Here the task was to find, among 10 crystals that contain sulfur, a crystal with a mean nearest-neighbour distance of 2.682 Å (tolerance 0.020 Å). We worked through them one by one with PBEsol calculations in VASP.

We already had the mean atomic mass for each candidate, as the table below shows.

| candidate | structure | mean atomic mass (u) |
|---|---|---|
| Hg2SnS3 | Immm | 102.68 |
| Sc8Te3SO8 | P4/mmm | 45.12 |
| ZnCu2PbS4 | Pmn2_1 | 65.99 |
| Zn4CdSe3S2 | R3m | 67.50 |
| GeS2 | I4/mcm | 45.58 |
| BeHgS2 | P4/mmm | 68.43 |
| ZrVTe3S5 | P1 | 68.53 |
| Mg5Zn3Se7S | R3m | 56.41 |
| SnBiPS6 | R3 | 61.22 |
| ZnHgS2 | Pmn2_1 | 82.52 |

Earlier work on crystals that contain sulfur had shown that a higher mean atomic mass mostly meant a larger mean nearest-neighbour distance, so we chose accordingly.

1. The first candidate was ZnCu2PbS4, and its mean nearest-neighbour distance came out as 2.316 Å.
2. That was too low, so the next crystal had a higher mean atomic mass. It was Hg2SnS3, with 102.68 u, and it gave 2.749 Å.
3. With the result above the target, we chose ZnHgS2, which had a lower mean atomic mass at 82.52 u, and got 2.374 Å.

Here is how this one ended. We were aiming for 2.682 Å, and by then the results and the search rule had narrowed the mean atomic mass to the range from 82.52 u to 102.68 u. None of the candidates still untried fell inside it, so the search stopped. The closest value came from Hg2SnS3, with 2.749 Å.